A search over crystals of space group Im-3 for a given maximum atomic spin moment

The task is to find, among 8 crystals of space group Im-3, a crystal with a maximum atomic spin moment of 3.8 μB, within 0.2 μB. Candidates are calculated one after another with PBE+U in VASP.

The table below lists the volume per atom of every candidate, taken from earlier calculations.

\begin{tabular}{lr}
\hline
candidate & volume per atom (Å³) \\
\hline
BaCo3Ir4O12 & 11.2 \\
Eu12Fe6Au & 30.5 \\
LaFe7O12 & 10.9 \\
LiMn3Fe4O12 & 10.4 \\
Gd12Fe6Sn & 25.5 \\
BaV4Ag3O12 & 11.3 \\
EuCu4P12 & 16.2 \\
GdIr4Ge12 & 19.3 \\
\hline
\end{tabular}

Earlier results for crystals of space group Im-3 show that those with a larger volume per atom mostly have a larger maximum atomic spin moment. This guides the choice of the next candidate.

The calculation for BaV4Ag3O12, the first candidate, yields 0.8 μB. This is too low, so a crystal with a larger volume per atom is chosen next: GdIr4Ge12, with a volume per atom of 19.3 Å³. It gives 6.9 μB. The last two results indicate, by a linear estimate, a volume per atom of roughly 15.2 Å³. Among those left, EuCu4P12 with 16.2 Å³ is nearest, and its result is 6.7 μB. The search is therefore concluded without a crystal that meets the target of 3.8 μB. On the evidence collected and by the search rule, the volume per atom of the wanted crystal should lie between 11.3 Å³ and 16.2 Å³. No candidate that has not yet been computed lies in this range. Of the crystals examined, EuCu4P12 came closest, with 6.7 μB.